## Screening single layers for a target effective electron mass

One candidate at a time, LDA runs in FLEUR MaX-R8.1 look for a crystal among 11 single layers with an effective electron mass of 0.248 mₑ, within 0.020 mₑ. Relaxation of the structures was done earlier with r2SCAN+D3(BJ), not with the method used here. The table lists the band gap of each candidate, as known from earlier calculations.

| candidate | band gap (eV) |
|---|---|
| SnO2 | 2.7 |
| BiTeI | 1.5 |
| MoS2 | 1.7 |
| Bi2Se3 | 0.8 |
| Sb2Te3 | 0.7 |
| WS2 | 1.8 |
| SiSeS | 0.6 |
| MoSe2 | 1.5 |
| CdCl2 | 3.7 |
| ZrNCl | 1.9 |
| In2TeSe | 1.0 |

Since a larger band gap has mostly meant a larger effective electron mass for single layers in earlier results, the next candidate is picked by its band gap.

Starting with ZrNCl, the calculated effective electron mass is 0.585 mₑ.

The result is too high. Next comes SiSeS, whose band gap is smaller (0.6 eV). It gives 0.244 mₑ.

With this result the search has found its crystal, after two runs.